Which of the crystals of space group P3m1 that contain tin has the wanted formation energy

The task is to find which of 11 crystals of space group P3m1 that contain tin has a formation energy of 0.2038 eV/atom, within 0.0200 eV/atom. The formation energy is calculated for one candidate at a time, with PET-OMat-S in UPET 0.3.1. For reference, the table lists the mean nearest-neighbour distance of each candidate, taken from earlier calculations.

\begin{tabular}{lr}
\hline
candidate & mean nearest-neighbour distance (Å) \\
\hline
Ge4SnC & 2.290 \\
Ge4SnPb & 2.613 \\
VTlSnC & 2.171 \\
Ti2CoCuSn2 & 2.589 \\
SiGe2Sn3C2 & 2.228 \\
Ge2SnPb & 2.726 \\
Si5Sn3 & 2.494 \\
NiAg2Sn & 2.688 \\
Si5Ge2SnC4 & 1.991 \\
SiGe6Sn & 2.496 \\
TiSi3SnC3 & 2.006 \\
\hline
\end{tabular}

For crystals of space group P3m1 that contain tin, earlier results indicate that the mean nearest-neighbour distance and the formation energy mostly move in opposite directions, with a larger mean nearest-neighbour distance going with a lower formation energy. We let this guide the search. Ge4SnC is calculated first, and its formation energy is 0.5192 eV/atom. That is too high, so the next candidate should have a larger mean nearest-neighbour distance: Ti2CoCuSn2, with 2.589 Å, which gives −0.2817 eV/atom. On a straight line through the last two points, the target corresponds to a mean nearest-neighbour distance of about 2.408 Å. We therefore take Si5Sn3, whose mean nearest-neighbour distance of 2.494 Å is the closest left, and obtain 0.2048 eV/atom. We have therefore found the crystal in question and can stop here.